# Crystals that contain arsenic screened for a given density

The task was to find which of 10 crystals that contain arsenic had a density of 6.8 g/cm³, within 0.1 g/cm³. The density was calculated with PBEsol in VASP for one candidate at a time.

For all candidates, the mean atomic mass was available in advance, as listed in the following table.

| candidate | structure | mean atomic mass (u) |
|---|---|---|
| LiFeAs | P4/nmm | 45.90 |
| GaAsN2 | P-4m2 | 43.16 |
| Al5As3P2 | Imm2 | 42.16 |
| La3Pt3As4 | I-43d | 130.17 |
| GaInSbAs | Pm | 95.31 |
| SiPbAs2 | I-42d | 96.28 |
| Ga4In2SbAs3P2 | P1 | 76.42 |
| Ba2LiPtAs2 | P-6m2 | 104.42 |
| AlGa3InAs5 | C2 | 72.56 |
| AlAs | Cmcm | 50.95 |

The choice of the next candidate followed earlier results for crystals that contain arsenic, in which a higher mean atomic mass was mostly accompanied by a higher density.

The first candidate was Ga4In2SbAs3P2, whose density came out at 5.2 g/cm³. Because the last result was too low, Ba2LiPtAs2, with a higher mean atomic mass of 104.42 u, was calculated next and gave 6.8 g/cm³. This crystal met the requirement, and no further candidates were checked.